# The lattice parameter b of CdGeP2 (R3m) as a function of share of P replaced by As: search for the target value

At which share of P replaced by As does the lattice parameter b of CdGeP2 (R3m) come to 4.106 Å, within 0.009 Å? This is answered by PET-OMAD-S calculations carried out in UPET. Results can be obtained at 0, 37.5, 50, 87.5 and 100 % and at no intermediate or additional settings.

At 100 %, a value of 4.182 Å is obtained.

The opening run at the outermost setting gave too high a value. The search was accordingly continued on the only side left, with 87.5 %, for which 4.172 Å was obtained.

A linear estimate from the last two runs puts the target near 5 %. At 0 %, the closest setting available, 4.005 Å is obtained.

The linear estimate based on the last two runs is 53 %. Taking the nearest available setting, 50 %, yields 4.101 Å.

With this, 4.106 Å is matched within the tolerance after four runs, and the search is closed.